Matching a set change in volume per atom within point defects in crystals that contain cobalt

Among 9 point defects in crystals that contain cobalt, the search looks for a change in volume per atom of −0.4 %, within 0.1 %. Each candidate receives its own calculation with BEEF-vdW in VASP. For each candidate, the distance to the site's neighbours is already known from earlier calculations:

| candidate | crystal structure | defect | mean distance to neighbours (Å) |
|---|---|---|---|
| AlCo | CsCl type | Pb-doped, cell of 32 atoms | 2.57 |
| AlCo2Si2 | P-3m1 | As-doped, cell of 45 atoms | 2.62 |
| CoSi2 | fluorite | Mg-doped, cell of 24 atoms | 2.44 |
| Zr6In2Co | P-62m | 25% Mg | 3.13 |
| CoPtO2 | R-3m | 25% Ag | 2.14 |
| V3Co | Pm-3n | Pt-doped, cell of 32 atoms | 2.67 |
| Co5NiS8 | F-43m | Au-doped, cell of 56 atoms | 2.39 |
| MnAlCo2 | Heusler | Ir-doped, cell of 32 atoms | 2.54 |
| NbAlCo2 | Heusler | Ni-doped, cell of 32 atoms | 2.60 |

Among point defects in crystals that contain cobalt, a larger distance to the site's neighbours mostly goes with a smaller change in volume per atom, according to earlier results. The search uses this to choose candidates. A calculation for Ir-doped MnAlCo2, the first candidate, gives a change in volume per atom of 1.5 %. The result exceeds the target. The search moves to a larger distance to the site's neighbours and takes Pt-doped V3Co (2.67 Å), which gives 1.5 %. Since the value lies above the target, the search picks Zr6In2Co with 25% Mg, whose distance to the site's neighbours of 3.13 Å is larger. It gives −0.4 %. The search ends here, after three runs, with this crystal as the answer.